The distance to the site's neighbours of ZrSn2SeS5 (P3m1) as a function of share of S replaced by As: locating a target value

Our question concerns ZrSn2SeS5 (P3m1): which share of S replaced by As yields a distance to the site's neighbours of 2.7504 Å within 0.0080 Å? We proceed by running MACE-MPA-0+D3(BJ) calculations in MACE. Since calculations could be done at 0, 2.86, 5 and 20 % only, the question must be answered among these values.

Starting at 5 %, we find 2.6710 Å. Too low so far. Since one run alone does not show which way to go, a second one follows at 20 %, yielding 2.7460 Å. This is within the tolerance, so the search ends here.